**On the biaxial strain in its plane required for a given ionisation energy of Ge2TeSe (single layer)**

Which biaxial strain in its plane brings the ionisation energy of Ge2TeSe (single layer) to 4.3 eV, within 0.1 eV? Calculations with r2SCAN+rVV10 in VASP can answer this. Please keep in mind that only 0, +1.5, +3 and +6 % can be computed. Intermediate settings are not accessible.

At +1.5 %, the calculation gives 4.5 eV. Because the result is too high and the trend is not yet known, I ran a second calculation at +6 %. The result was 5.1 eV.

Drawing a straight line through the two most recent points puts the target near 0.0 %, so the next run is at 0 %, the closest setting available, and it yields 4.3 eV. With the result inside the tolerance, the search stops at this point.

For completeness, the runs are listed here in the order in which they were done.

| strain (%) | ionisation energy (eV) |
|---|---|
| 1.5 | 4.5 |
| 6 | 5.1 |
| 0 | 4.3 |